The target is a shortest interatomic distance of 2.328 Å ± 0.001 Å for ZnGeP2 (chalcopyrite). The required uniaxial strain along z is found from LDA runs in the unnamed plane-wave code. The accessible settings are restricted to 0, +0.75, +1.5, +2.25 and +3 %.

We begin at +2.25 % and obtain 2.334 Å. Because stretching a crystal usually moves its atoms apart, a value that is too high points to +1.5 %. It gives 2.328 Å. This satisfies the tolerance, and the search is complete after two runs.